The question was at which share of Si replaced by Sn the transverse speed of sound of SiGe (zinc blende) reaches 3.81 km/s, within 0.07 km/s. We answered it with PBEsol calculations in the unnamed plane-wave code. Calculations could be set up at 0, 25, 50, 75 and 100 % and at no other settings.

Starting at 75 %, we obtained 2.58 km/s. Because the value was too low and one run gave no direction, we made a second run at 25 %. It came out at 3.27 km/s. This moved toward the target without reaching it, so we continued to 0 %. The result was 3.81 km/s. The value was within the tolerance, so we stopped after three runs.

All runs described above are listed below in the order in which they were made.

```
share replaced (%)  transverse speed of sound (km/s)
75                                              2.58
25                                              3.27
0                                               3.81
```